Goal: a volume per atom of 14.870 Å³ (tolerance 0.006 Å³) for Al5CuW2 (P4/mmm), by adjusting the strain along [100] under uniaxial stress. Method: PBE in SIESTA 5.4.2. I can only run calculations at the following settings: -0.8, 0, +0.8 and +1.6 %.

Starting point: 0 %, result 14.829 Å³. The value so far is too low. Since stretching a crystal usually gives it more volume, I moved to +0.8 %, which gave 14.871 Å³. The result lies within the tolerance of the target, so no further runs are needed.